We looked for a crystal among 10 crystals of space group Cmcm whose minimum direct gap is 1.03 eV, with a tolerance of 0.02 eV. Each candidate was calculated in turn with PBE+rVV10L in VASP. All crystal structures come from an earlier relaxation with PBEsol.

We already have the mean atomic mass for all candidates. It is given in the following table.

| candidate | mean atomic mass (u) |
|---|---|
| NaAuO2 | 63 |
| CsCu2F3 | 53 |
| RbAuO2 | 79 |
| TlAg2I3 | 133 |
| CsCu2Br3 | 83 |
| CsAuO2 | 90 |
| CsCu2Cl3 | 61 |
| KAg2I3 | 106 |
| KAuO2 | 67 |
| CsAg2I3 | 122 |

Earlier results for crystals of space group Cmcm show that those with a higher mean atomic mass mostly have a larger minimum direct gap. We used this to guide which candidate to try.

For KAg2I3, our first candidate, we get a minimum direct gap of 2.05 eV.

This is higher than we want, so we went to CsCu2Cl3, whose mean atomic mass of 61 u is lower. We get 1.94 eV.

This is too high, so next we tried a crystal with a lower mean atomic mass: CsCu2F3, whose mean atomic mass is 53 u. It gives 1.03 eV.

This matches 1.03 eV within the tolerance, so the search is over.